At which biaxial strain in the (0001) plane does the volume per atom of ZnS (P6_3mc) reach 19.879 Å³, within 0.020 Å³? Calculations with Stillinger-Weber in LAMMPS answer this. Only the values 0, +0.5, +1 and +1.5 % can be sampled in the calculations.

A first run at 0 % yields 19.749 Å³. The value so far is too low. We know that stretching a crystal usually gives it more volume. The next run therefore used +1 %. It gave 19.920 Å³. The results at 0 % and +1 % bracket the target. A run at +0.5 %, between them, gives 19.837 Å³. We found no setting that fits. +0.5 % and +1 % are neighbouring settings, and their results bracket the target of 19.879 Å³. Both fall outside the tolerance. +1 % gives the closest value, 19.920 Å³. A straight line between the two results meets the target at about +0.75 %.